### Solution: choosing among crystals of four elements by band gap

Problem: which of 8 crystals of four elements has a band gap of 1.7 eV, to within 0.1 eV? We calculate the band gap with PBEsol in GPAW 26.7.0, one candidate at a time. We did not relax the structures again, since they had already been relaxed with PBE. The following table gives the known mean atomic mass of each candidate.

| candidate | mean atomic mass (u) |
|---|---|
| Ba2TiSnO6 (Pmm2) | 53.7 |
| TiAl2Co2W (Imm2) | 67.3 |
| Cs3NbAl2Si3 (P-62m) | 70.0 |
| NaYC2O6 (C2) | 23.2 |
| Sr2SnPbO6 (Fm-3m) | 59.7 |
| Ti3Ta3Al2C4 (P3m1) | 65.7 |
| LaYAl2O6 (P-3m1) | 37.8 |
| GaTlTeS (Pm) | 108.4 |

Previous results for crystals of four elements indicate that the band gap is mostly smaller when the mean atomic mass is higher. That helps us choose among the candidates.

1. Our first candidate, Sr2SnPbO6, gives 0.0 eV.
2. With the value too low, the next choice is LaYAl2O6, which has a lower mean atomic mass of 37.8 u and gives 3.3 eV.
3. A linear estimate from the last two points suggests a mean atomic mass near 48.4 u. The closest remaining candidate is Ba2TiSnO6, at 53.7 u, which gives 1.6 eV.

So this is the crystal we were looking for.